Search over biaxial strain in the (001) plane for a chosen minimum direct gap of CsPbF3 (cubic perovskite)

Search over biaxial strain in the (001) plane for CsPbF3 (cubic perovskite): the minimum direct gap should come to 2.58 eV within 0.01 eV. Calculations: LDA (VWN), FLEUR MaX-R8.1. Before the calculations, each structure was relaxed using PBEsol. Runs are limited to -1.5, -0.75, 0, +0.75 and +1.5 %.

At 0 % the calculation gives 2.55 eV. The value is below the target, and the direction is not yet known. Second run at -1.5 % gives 2.37 eV. The last step moved away from the target, so +0.75 %, on the other side, is next. It gives 2.58 eV. This meets the target within the tolerance, and no further runs are needed.